We have 10 crystals that contain calcium and want one with a band gap of 6.82 eV, give or take 0.10 eV. The band gap is obtained from TM calculations in VASP 6.6.1, for one candidate after another. We already have the mean atomic mass for all candidates. These values are listed here.

| candidate | mean atomic mass (u) |
|---|---|
| CaReF6 (R-3m) | 42.5 |
| CaNi2Ge2 (I4/mmm) | 60.5 |
| Ca2VO4 (I4/mmm) | 27.9 |
| Ca2ZrTiO6 (P4/mmm) | 31.5 |
| CaCo2Ge2 (I4/mmm) | 60.6 |
| CaTiO3 (R-3) | 27.2 |
| CaMg3Se4 (Cm) | 53.6 |
| CaF2 (fluorite) | 26.0 |
| CaSnO3 (R-3) | 41.4 |
| CaO (rock salt) | 28.0 |

Among crystals that contain calcium, a higher mean atomic mass has mostly gone together with a smaller band gap in earlier results, and we use this to choose.

1. For the first candidate, CaNi2Ge2, the calculation gives 0.00 eV.
2. To bring the value up, we pick CaF2, whose mean atomic mass of 26.0 u is lower. This yields 6.89 eV.

This is the crystal we were looking for, and the search ends here.